## Selecting one of the crystals that contain niobium by its density of states near the Fermi level

Among 12 crystals that contain niobium, I looked for one with a density of states near the Fermi level of 0.852 states/eV per atom within 0.030 states/eV per atom, calculating the density of states near the Fermi level with TPSS in VASP for one candidate at a time. I took the crystal structures from earlier relaxations performed with r2SCAN. The table below gives the known mean atomic mass of every candidate.

| candidate | structure | mean atomic mass (u) |
|---|---|---|
| Zr3NbGe2C2 | Cmm2 | 67 |
| HfTi2NbSi4 | Pmmm | 60 |
| Ti4NbC2N3 | R3m | 35 |
| TiNbO4 | I-4m2 | 34 |
| TaNbVC3 | P3m1 | 60 |
| NbPtIrMo5 | Pmm2 | 120 |
| NbTe | NiAs type | 110 |
| SrCaNb2O6 | P4/mmm | 41 |
| NbHg | Pmma | 147 |
| NbPtIrW5 | Pmm2 | 175 |
| TaNbRu6 | P4/mmm | 110 |
| TiNbCN | Pmm2 | 42 |

I chose candidates using a trend seen in earlier results for crystals that contain niobium: those with a higher mean atomic mass mostly also have a higher density of states near the Fermi level. I started the search with TiNbCN, whose density of states near the Fermi level came out as 0.761 states/eV per atom. The value falls short of the target. I therefore chose a candidate with a higher mean atomic mass, namely TaNbVC3 (60 u), and obtained 0.413 states/eV per atom. For TaNbVC3 the value moved away from the target rather than toward it. The mean atomic mass therefore does not account for everything, but I kept using it as a guide. With the result too low, I selected NbTe, which has a higher mean atomic mass of 110 u. It yielded 0.472 states/eV per atom. With the result too low, I selected NbPtIrW5, which has a higher mean atomic mass of 175 u. It yielded 1.056 states/eV per atom. Drawing a straight line through the two most recent points, I expect the target at a mean atomic mass of roughly 152 u. I therefore calculated NbHg, whose mean atomic mass of 147 u is the closest left, and obtained 0.849 states/eV per atom. With this result inside the tolerance, I identified this crystal as the one sought.